# The search for a specified band gap among films that contain gallium

We look among 11 films that contain gallium for one with a band gap of 1.898 eV, within 0.080 eV. The candidates are calculated one after the other with PBEsol, using the unnamed code. The following table shows the mean nearest-neighbour distance of the candidates, as found in earlier calculations.

| candidate | crystal structure | film | mean nearest-neighbour distance (Å) |
|---|---|---|---|
| GaInSb2(100) | Pmn2_1 | 6.7 Å | 2.6913 |
| GaIn4Sb5(11-20) | R3m | 9.1 Å | 2.7616 |
| GaN(10-10) | wurtzite | 5.5 Å | 1.8438 |
| Ga3AsN2(010) | Cmc2_1 | 8.9 Å | 1.9838 |
| Sc4AlGaN6(010) | C2/m | 9.2 Å | 2.0486 |
| SrAlGaS4(101) | P4/nbm | 9.2 Å | 2.3111 |
| GaIn(110) | CsCl type | 12.5 Å | 3.0308 |
| AlGaInSb3(100) | Imm2 | 6.7 Å | 2.6925 |
| NaLiGa8(010) | C2/m | 4.2 Å | 2.6082 |
| GaIn2P3(11-20) | P3m1 | 10.1 Å | 2.4318 |
| Ga3AlN4(010) | Cm | 7.9 Å | 1.8748 |

Among films that contain gallium, a larger mean nearest-neighbour distance has mostly gone together with a smaller band gap in earlier results, and this is used to choose among the candidates.

The search begins with Sc4AlGaN6(010), for which the calculation gives 1.053 eV.

Since the value falls short of the target, the next candidate should have a smaller mean nearest-neighbour distance. This is GaN(10-10), at 1.8438 Å, which yields 1.919 eV.

That matches the target, 1.898 eV, and the search ends here.